This search runs through 9 crystals that contain tantalum, one calculation at a time, until one has a density of 12.988 g/cm³, within 0.400 g/cm³. All calculations use PBEsol in VASP 6.6.1.

The mean atomic mass needs no new calculation, since it is known for every candidate. Here it is.

| candidate | structure | mean atomic mass (u) |
|---|---|---|
| Ta3NbC4 | P4/mmm | 85.5 |
| TaMo3CN3 | P3m1 | 65.4 |
| TaNb2V3N6 | Amm2 | 50.3 |
| TaVAl2O8 | P2 | 34.5 |
| TiTaRe2 | P4mm | 150.3 |
| Zr2TaNbC2N2 | Pc | 63.5 |
| Ta6Mo | C2/m | 168.8 |
| Rb2KTaO8 | I-42m | 43.2 |
| TaAsO4 | Pmn2_1 | 53.3 |

Among crystals that contain tantalum, a higher mean atomic mass has mostly gone together with a higher density in earlier results, and the search makes use of this. The first candidate is TaVAl2O8, whose density comes out at 5.946 g/cm³. Too low, so we move to a higher mean atomic mass. The choice is TiTaRe2, whose mean atomic mass is 150.3 u, and its result is 16.225 g/cm³. Too high, so we move to a lower mean atomic mass. The choice is Ta3NbC4, whose mean atomic mass is 85.5 u, and its result is 12.933 g/cm³. With this, the target of 12.988 g/cm³ is met within the tolerance, and the search among the crystals is over.